Target: formation energy of −2.307 eV/atom, tolerance 0.100 eV/atom, among 15 crystals that contain bismuth. Formation energy is computed per candidate, using PW91 in SIESTA. Earlier calculations supply volume per atom for all candidates, listed below.

```
candidate   structure  volume per atom (Å³)
LiBiO2       I4_1/amd                 14.03
Y2NbBiO7         Imma                 14.20
AlGaBiSb         P3m1                 32.02
AlBiO3           R-3c                 11.15
NaBiTe2          R-3m                 33.65
ScBiO3            R3c                 14.06
TaBiO4           C2/c                 13.57
BaReBiSb       I4/mmm                 29.56
Sr2TaBiO6      P4/mmm                 15.83
Y4AlPd4Bi        P4/m                 22.32
AuBiTeSe          R3m                 27.02
LiCr4BiO8       I-4m2                 11.61
SrBi3      Cu3Au type                 32.99
GaInBiAs          R3m                 31.75
AlInBi2          Amm2                 29.12
```

For crystals that contain bismuth, a larger volume per atom has mostly gone with a higher formation energy in earlier results. That trend steers the selection.

Run 1, Y2NbBiO7: −2.859 eV/atom. This lies below the target. A crystal with a larger volume per atom is tried next: Sr2TaBiO6, at 15.83 Å³. The result is −2.386 eV/atom. Sr2TaBiO6 meets the target with −2.386 eV/atom, after two runs.